Which of the 9 crystals of space group P-6m2 that contain germanium has a density of 5.14 g/cm³, give or take 0.20 g/cm³? I checked one candidate at a time with PBE calculations in the unnamed code. The table gives the mean atomic mass, known beforehand, for each candidate.

```
candidate    mean atomic mass (u)
Pd4SiGe                        88
Ge3C                           57
Co4GeSn                        71
ZrRu6Si3Ge3                    77
Ti4SiGe                        49
Ni4SiGe                        56
Pt4SiGe                       147
Fe7Ge4                         62
ZrPd6Si3Ge3                    79
```

For crystals of space group P-6m2 that contain germanium, previous results suggest that the mean atomic mass and the density mostly rise together. Candidates with a higher mean atomic mass should therefore have a higher density, and I chose on that basis.

Pt4SiGe came first and gave 15.64 g/cm³. Since the result was too high, I moved to a crystal with a lower mean atomic mass, Ti4SiGe (49 u), and got 5.23 g/cm³. Since this is within the tolerance, this crystal is the answer, found after two runs.